For NbIr6Mo (P-6m2), the question is what strain along [1-100] under uniaxial stress gives a volume per atom of 14.724 Å³, within 0.010 Å³. Runs at different settings were calculated in VASP with r2SCAN. Only a fixed set of settings is available for the runs, namely 0, +0.8, +1.6 and +2.4 %.

The first run, at 0 %, gives 14.662 Å³. Because stretching a crystal usually gives it more volume, and the value at this point is too low, it makes sense to move to +1.6 %. This run gave 14.789 Å³. Drawing a straight line through the last two results puts the target at about +0.78 %. The closest available setting is +0.8 %, and there the value is 14.725 Å³. With this value inside the tolerance, the search is finished.